### Adjusting pressure to reach a specified lattice parameter a in Na3SbS4 (I-43m)

At which pressure does the lattice parameter a of Na3SbS4 (I-43m) reach 7.13 Å, within 0.01 Å? Calculations with r2SCAN in GPAW are used to find it. No settings other than 0, 0.5, 1 and 2 GPa can be run.

Starting at 0 GPa gives 7.17 Å.

Pressure usually shortens the lattice parameters. With the value too high, 1 GPa is the next setting, and it yields 7.09 Å.

A linear estimate from the last two runs puts the target near 0.50 GPa. The next run is at 0.5 GPa, the closest setting available, and gives 7.13 Å.

This matches the target within tolerance. Three runs in total.